## Finding the strain along [111] under uniaxial stress at which K2O (antifluorite) reaches a given birefringence

Problem: find the strain along [111] under uniaxial stress for which the birefringence of K2O (antifluorite) equals -0.0049 within a tolerance of 0.0005. Calculations use PBEsol in VASP. Consider only -1.6, -0.8, 0, +0.8 and +1.6 %, since runs at any other setting are not possible here.

At 0 %, the calculation yields 0.0000.
Since the value is too high and one run does not fix the direction, a second point is taken at +0.8 %. It gives -0.0025.
A straight line through the last two runs reaches the target at about +1.57 %. The nearest available setting is +1.6 %, which gives -0.0047.
Since this agrees with the target -0.0049 within the tolerance, the search stops here.